## Finding the share of Ti replaced by Zr that gives Sc4Ti3O12 (R-3) a target band gap

At which share of Ti replaced by Zr does the band gap of Sc4Ti3O12 (R-3) reach 2.49 eV, within 0.06 eV? We answer this with LDA calculations in CP2K 2026.2. The structures used here had already been relaxed with another method, PBE. Only 0, 33.3, 66.7 and 100 % can be chosen as settings for a run.

We start at 100 % and obtain 3.74 eV. With the first run at one end of the range giving too high a value, the search can only continue toward the other end. The next step is 66.7 %, which yields 2.95 eV. A straight line through the last two runs reaches the target at about 47 %. The nearest setting available is 33.3 %, and it gives 2.88 eV. That step helped but did not reach the target, so we continue to 0 % and get 2.52 eV. Since this lies within the tolerance, we stop here.